This work finds, by PBE calculations with CP2K 2026.2, the biaxial strain in the (001) plane for which the in-plane stress of SrCaCu2O4 (I4/mmm) equals 3.6 GPa to within 0.4 GPa. We considered exclusively the values -1, -0.5, +0.5 and +1 %.

At −1 %, the initial calculation yields −3.8 GPa. Physical reasoning sets the next step: more stretching needs more tensile stress. As the value is too low, the search continues at −0.5 % and obtains −1.9 GPa.

From a straight line through the two latest results, the target lies near +0.95 %. We use +1 %, the closest setting, and obtain 3.5 GPa. This value is within the tolerance, and the search stops here after three runs.